### Selection of crystals that contain hafnium by elastic constant C12

Question: which of 11 crystals that contain hafnium has an elastic constant C12 of 115.97 GPa, within 5.00 GPa? Method: PET-OMat-S in UPET 0.3.1, one candidate per run. For each candidate, the mean nearest-neighbour distance is known from earlier calculations. The values follow.

```
candidate     structure  mean nearest-neighbour distance (Å)
HfAlPd     half-Heusler                                 2.68
Zr2Hf3CN4           R3m                                 2.28
HfTi2VO8           P422                                 1.93
Sc3HfCu8            R3m                                 2.64
HfSiS            P4/nmm                                 2.60
HfGa4             Im-3m                                 2.70
Hf2Nb2N3            R3m                                 2.23
Zr2Hf2C3N          R-3m                                 2.30
HfNiGe           P6_3mc                                 2.51
Hf2Ti2VN5          I4mm                                 2.12
Hf4Cr2CN          P-3m1                                 2.41
```

Among crystals that contain hafnium, those with a larger mean nearest-neighbour distance mostly have a lower elastic constant C12. The search uses this as a guide. HfGa4 is calculated first. It gives 44.92 GPa. The value falls short. Moving to a smaller mean nearest-neighbour distance, the next candidate is HfSiS (2.60 Å). It gives 75.99 GPa. By a straight line through the last two results, the target lies at a mean nearest-neighbour distance of about 2.47 Å. Among those not yet calculated, HfNiGe is closest, with 2.51 Å. Its result is 107.96 GPa. The last two points, joined by a straight line, reach the target near a mean nearest-neighbour distance of 2.49 Å. Hf4Cr2CN is the nearest candidate left (2.41 Å). It gives 119.93 GPa. That is close enough to 115.97 GPa. This crystal is the one looked for.